**Candidates among crystals of space group Pm that contain oxygen with a prescribed density**

Here the aim was a density of 3.200 g/cm³, within 0.100 g/cm³, among 16 crystals of space group Pm that contain oxygen. Each candidate was calculated in turn at the MACE-MPA-0 level in MACE 0.3.16. For every candidate, the mean atomic mass is available beforehand, as listed below.

```
candidate     mean atomic mass (u)
La2LuScO6                    59.37
LiAgCO3                      29.14
HfTiV2O8                     38.02
Be2Al3GaO8                   21.19
BaTi2PbO6                    53.63
MgSc2Al2CdO8                 29.18
Li4Hg2SiGeO8                 41.10
ZrTi2GeO8                    32.30
TiSn2Pb3O9                   70.06
Zr2N2O                       45.29
ZrGe3O8                      36.43
BaCaSn2O6                    51.08
CaZn3O4                      37.53
TiSi2SnO8                    29.23
Mg3Cd5O8                     47.68
Mg2ZnCuO4                    30.19
```

For crystals of space group Pm that contain oxygen, earlier results indicate that the density is mostly higher where the mean atomic mass is higher. This served as a guide in the search.

We began with LiAgCO3, whose density comes out as 3.766 g/cm³. Next, Be2Al3GaO8 was chosen for its lower mean atomic mass of 21.19 u, since the previous value was too high. It yields 3.234 g/cm³. Since its value matches the target of 3.200 g/cm³ within the tolerance, this crystal is the one that was looked for.